Goal: among 8 crystals of space group Imm2 that contain chlorine, one with a band gap of 1.91 eV, within 0.07 eV. Candidates run one by one with PBE in GPAW 26.7.0. Geometries come from an earlier relaxation with PBEsol.

Mean atomic mass, already known, for each candidate:

| candidate | mean atomic mass (u) |
|---|---|
| Ga3Fe3N4Cl4 | 41 |
| Cs2TiBr2Cl4 | 68 |
| Au4BrCl3 | 122 |
| K2OsBr2Cl4 | 63 |
| Rb2TiBr2Cl4 | 58 |
| Au4Br3Cl | 133 |
| K2TiBr2Cl4 | 48 |
| Ag5IBrCl3 | 85 |

Among crystals of space group Imm2 that contain chlorine, a higher mean atomic mass has mostly gone with a larger band gap in earlier results. The choice follows this. Run 1 is Ga3Fe3N4Cl4, with band gap at 0.00 eV. The result is too low, so Au4BrCl3 follows, its mean atomic mass higher at 122 u. Result 1.87 eV. It is within tolerance, so this is the crystal sought.